The task is to find, among 9 crystals of two elements, a crystal whose entropy at 298 K is 17 J/(K·mol of atoms), allowing a deviation of 1 J/(K·mol of atoms). We calculate the candidates one after another with PBEsol in VASP. The table below gives the mean atomic mass of each candidate, which is known in advance.

| candidate | structure | mean atomic mass (u) |
|---|---|---|
| GaPt | P2_13 | 132 |
| CuIr | WC type | 128 |
| CaCd | CsCl type | 76 |
| Al3Ag | I4/mmm | 47 |
| Ba3Sr | Fm-3m | 125 |
| InAg3 | Cu3Au type | 110 |
| Si3Sn | P-4m2 | 51 |
| Be5Pt | F-43m | 40 |
| Cr3W | Fm-3m | 85 |

To choose among the candidates, we can draw on earlier results for crystals of two elements. In these, crystals with a higher mean atomic mass mostly have a higher entropy at 298 K. Our starting candidate is CaCd, whose entropy at 298 K is found to be 45 J/(K·mol of atoms). Since the value is too high, the next candidate should have a lower mean atomic mass. We take Be5Pt (40 u) and find 14 J/(K·mol of atoms). Assuming a straight line through the two most recent points, the target should correspond to a mean atomic mass of about 43 u. We therefore calculate Al3Ag, whose mean atomic mass of 47 u is closest, and obtain 35 J/(K·mol of atoms). After three runs, the search can be brought to a close. The results so far, read together with the guiding rule, place the mean atomic mass of the wanted crystal between 40 u and 47 u. None of the candidates not yet tried lies in this interval. The nearest value obtained was that of Be5Pt, at 14 J/(K·mol of atoms).